Which of the crystals of space group I-42m has the formation energy we need

Which of these 11 crystals of space group I-42m has a formation energy of −0.8595 eV/atom, to within 0.1000 eV/atom? We work through them one at a time with SevenNet-l3i5 in SevenNet 0.13.0. The following table collects the volume per atom of the candidates from earlier calculations.

```json
[
  {"candidate": "RbScRu2O6", "volume per atom (Å³)": 12.0},
  {"candidate": "KLaTi2O6", "volume per atom (Å³)": 12.2},
  {"candidate": "TiFeCu2Se4", "volume per atom (Å³)": 22.4},
  {"candidate": "Rb3NaO12", "volume per atom (Å³)": 18.6},
  {"candidate": "Y2ZrPbO6", "volume per atom (Å³)": 15.1},
  {"candidate": "SrTi2PbO6", "volume per atom (Å³)": 12.4},
  {"candidate": "SrHfAl2O6", "volume per atom (Å³)": 10.3},
  {"candidate": "LiScRu2O6", "volume per atom (Å³)": 11.1},
  {"candidate": "FeCu2SnSe4", "volume per atom (Å³)": 23.5},
  {"candidate": "KLaZr2O6", "volume per atom (Å³)": 14.3},
  {"candidate": "LaAl2BiO6", "volume per atom (Å³)": 11.1}
]
```

Earlier results tell us that for crystals of space group I-42m, the formation energy is mostly higher when the volume per atom is larger. That guides the choice here.

We begin with FeCu2SnSe4 and obtain −0.2660 eV/atom. Above target, so we go to TiFeCu2Se4, whose volume per atom is smaller at 22.4 Å³. Result: −0.4150 eV/atom. A straight line through the last two results puts the target at a volume per atom of about 19.1 Å³. Of the candidates left, Rb3NaO12 comes nearest (18.6 Å³), and it gives −0.6179 eV/atom. Fitting a straight line to the last two results gives an estimated volume per atom of 14.1 Å³. KLaZr2O6, at 14.3 Å³, is the best match left. It yields −3.1332 eV/atom. Below target, so we go to Y2ZrPbO6, whose volume per atom is larger at 15.1 Å³. Result: −2.6692 eV/atom. End of search, five runs in total. To reach −0.8595 eV/atom, the crystal would need a volume per atom between 15.1 Å³ and 18.6 Å³, as both the results and the search rule indicate. None of the remaining untried candidates lies there. The closest value we obtained was −0.6179 eV/atom, for Rb3NaO12.